The target is a minimum direct gap of 1.0 eV, within 0.1 eV, and the candidates are 13 crystals of space group P2_1/c. Calculations with PBEsol in CP2K are run for one candidate after another. The crystal structures used here were relaxed beforehand with r2SCAN. Each candidate's mean atomic mass is already known. The table below lists these values.

\begin{tabular}{lr}
\hline
candidate & mean atomic mass (u) \\
\hline
LuScAl2O6 & 37 \\
TiGeO4 & 31 \\
NbSbO4 & 46 \\
GeSe2O6 & 36 \\
GeSnO4 & 43 \\
LuScAl2Se6 & 75 \\
HfZn2SiO6 & 43 \\
HfGeO4 & 53 \\
TaIrO4 & 73 \\
AgP2 & 57 \\
LuScAl2S6 & 47 \\
HgP4 & 65 \\
Ca2ZrSnS6 & 48 \\
\hline
\end{tabular}

Among crystals of space group P2_1/c, a higher mean atomic mass has mostly gone with a smaller minimum direct gap in earlier results. This trend guides the choice of candidates.

The search begins with Ca2ZrSnS6, which gives 0.7 eV. The result is below the target. The search therefore moves to a crystal with a lower mean atomic mass, NbSbO4 (46 u), which gives 2.2 eV. To bring the value down, the next candidate should have a higher mean atomic mass. The choice is LuScAl2S6, at 47 u, which gives 1.0 eV. That meets the target of 1.0 eV within the tolerance, and the search stops after three runs.